## Finding the biaxial strain in the (0001) plane that gives InSe (P-6m2) a target band gap

Runs with RPBE+D3 in GPAW are used to find the biaxial strain in the (0001) plane at which the band gap of InSe (P-6m2) equals 0.31 eV within 0.02 eV. Calculations are available only at the following settings: -2.4, -1.6, -0.8 and 0 %.

Starting at -2.4 %, the run gives 0.75 eV. Starting at an extreme setting gave a value above the target. The remaining candidates therefore all lie on one side, and -1.6 % is tried next. The result is 0.60 eV. The linear estimate from the last two runs is about -0.05 %. We take 0 %, the nearest setting available, and obtain 0.30 eV. This lies within the tolerance of the target, so the search ends after three runs.